We look for the strain along [100] under uniaxial stress that gives Nb3N5 (Cmcm) a band gap of 0.66 eV, to within 0.01 eV, using PBE in VASP. The setup allows runs at 0, +1.2, +2.4 and +3.6 % and at no other settings.

First run at +1.2 %: 0.74 eV.

The result lies above the target. To find out which way to go, we run at +3.6 % and get 0.66 eV. That is within the tolerance. The search takes two runs in total.